## Finding a target minimum direct gap among crystals of four elements

To find a crystal with a minimum direct gap of 0.5 eV, within 0.1 eV, candidates from a set of 14 crystals of four elements are calculated one by one. The calculations use PBE in CP2K.

For each candidate, the volume per atom is already known from previous calculations. These values are listed below.

```
candidate           volume per atom (Å³)
Y2CdP2Br2 (R3m)                     30.2
Al2Cu2TeSe3 (C2)                    23.8
AlCuSi2O6 (C2/c)                    14.1
MgSi2SnO7 (C2)                      11.8
Cs2LaLuS4 (C2/m)                    30.6
Li2TaNbO6 (P4/m)                    11.5
Ba2BiSbO6 (R-3)                     16.7
LuYAl2O6 (P-3m1)                    11.8
ZrHf2GeO8 (C222)                    13.4
SrZrSO2 (P4/mmm)                    18.2
BaCaSn2O6 (Imm2)                    14.3
Zn3Pb5SeS7 (P3m1)                   29.3
Ca2LiReO6 (Fm-3m)                   11.6
Cs2Ge2I3Br3 (Pmmm)                  40.0
```

Within crystals of four elements, previous results show an opposite trend between the two properties: as the volume per atom increases, the minimum direct gap mostly decreases. The next candidate is chosen with this in mind.

First, ZrHf2GeO8 is calculated. Its minimum direct gap is 3.7 eV. Too high, so the next choice is Cs2Ge2I3Br3, whose volume per atom is larger (40.0 Å³). The result is 0.6 eV. It matches the target of 0.5 eV, so the search ends here.